Adjusting strain along [001] under uniaxial stress to reach a target effective hole mass in SiGe3O8 (C2/m)

The aim is to find the strain along [001] under uniaxial stress at which the effective hole mass of SiGe3O8 (C2/m) reaches 1.37 mₑ, within 0.01 mₑ, using PBEsol calculations in GPAW 26.7.0. Runs are possible only at the following settings: -2.4, -1.6, -0.8 and 0 %.

A first run at 0 % comes out at 1.28 mₑ. Too low at the extreme setting means the remaining settings are all on one side. The next run uses -0.8 % and returns 1.29 mₑ.

That step went the right way but not far enough, so the next run is at -1.6 %. It gives 1.33 mₑ. From the last two runs, a straight line puts the target at about -2.40 %. Closest to that is -2.4 %, with a result of 1.40 mₑ. Neither -2.4 % nor -1.6 % is close enough, although these neighbouring settings give results on either side of 1.37 mₑ. Of the two, -2.4 % is closer, at 1.40 mₑ. A linear estimate between them reaches the target at roughly -2.06 %.